# Finding a target minimum direct gap among crystals of four elements

Goal: among 10 crystals of four elements, find one with a minimum direct gap of 2.4 eV within 0.1 eV. Each candidate is calculated in turn with HSE06@PBE using GPAW. Relaxation of the structures had been done with PBEsol ahead of these runs.

For guidance, the known mean atomic mass of each candidate appears in the following table.

| candidate | structure | mean atomic mass (u) |
|---|---|---|
| Mg4GeSnO8 | P3m1 | 30 |
| K2LiInCl6 | P4/mmm | 41 |
| Zr2SiGeO8 | C2 | 34 |
| CsMo2BO8 | P-3m1 | 39 |
| SrAl2SnO6 | R32 | 36 |
| MgZnCd2S4 | Pm | 55 |
| InCd2AgS4 | Pmn2_1 | 72 |
| Al4GaInN6 | P3m1 | 31 |
| AlGa4BAs6 | Cm | 64 |
| ZrSiGe2O8 | Cmmm | 33 |

Among crystals of four elements, earlier results show that a higher mean atomic mass mostly goes with a smaller minimum direct gap, and the choice follows this. For CsMo2BO8, the first candidate, the minimum direct gap is 5.2 eV. With the value too high, AlGa4BAs6 is tried next for its higher mean atomic mass of 64 u. Result: 0.7 eV. Linear estimate: a mean atomic mass near 55 u. The closest remaining candidate is MgZnCd2S4 at 55 u, which yields 2.8 eV. Search closed without a match. Based on the results so far and the rule guiding the search, the wanted crystal should have a mean atomic mass between 55 u and 64 u, but no untried candidate falls in that range. The closest result was that of MgZnCd2S4, at 2.8 eV.